It is to be determined at which biaxial strain in the (001) plane the volume per atom of Sr2TiSnO6 (I4/m) reaches 12.90 Å³, within 0.01 Å³. This is answered by calculations with PBEsol in CP2K. Runs are restricted to the settings -0.5, 0, +0.5 and +1 %.

The search is started at 0 %, where 12.81 Å³ is found.

The value obtained so far is too low. Since stretching a crystal usually gives it more volume, the next run is made with +1 %, which gives 12.98 Å³.

The last two runs are joined by a straight line, which meets the target at roughly +0.53 %. A run at +0.5 %, the nearest available setting, yields 12.90 Å³.

The search therefore ends, the target of 12.90 Å³ having been reached within the tolerance after three runs.